Using PBEsol in the unnamed code, I look for the pressure at which BaCaW2O8 (I-4) reaches a lattice parameter c of 11.2426 Å, within 0.0400 Å. The settings I can compute are limited to 0, 5, 10 and 15 GPa.

I start at 0 GPa and obtain 11.8841 Å.
My current result is too high, and pressure usually shortens the lattice parameters. I therefore chose 5 GPa and obtained 11.5351 Å.
A linear estimate from the two latest runs gives about 9.2 GPa. The closest setting I can use is 10 GPa. It gives 11.2440 Å.
This meets the target within the tolerance, which ends the search after three runs.